# Picking a crystal with a set Young's modulus from crystals of space group P422

To find a crystal among 8 crystals of space group P422 with a Young's modulus of 330 GPa (within 10 GPa), I calculated candidates one at a time using SevenNet-l3i5 in SevenNet 0.13.0. Based on earlier calculations, the candidates have the following mean nearest-neighbour distance:

```
candidate   mean nearest-neighbour distance (Å)
Hf8AlGa3                                  2.787
In8NiCuAg2                                2.826
ZrMoS8                                    2.248
ZrMoSe8                                   2.575
Hf8Al3Ga                                  2.796
Cr8B3C                                    2.150
TaNbS8                                    2.257
Cr8BC3                                    2.117
```

The choice is guided by a trend seen in earlier results for crystals of space group P422: a larger mean nearest-neighbour distance mostly goes with a lower Young's modulus.

For TaNbS8, the first candidate, the calculation gives 74 GPa.

To bring the value up, Cr8BC3 is next, as its mean nearest-neighbour distance is smaller (2.117 Å). The result is 355 GPa.

Based on a straight line through the previous two results, a mean nearest-neighbour distance of about 2.129 Å should do it. That makes Cr8B3C (2.150 Å) the best choice left, and it gives 327 GPa.

Close enough: this is the crystal that was wanted.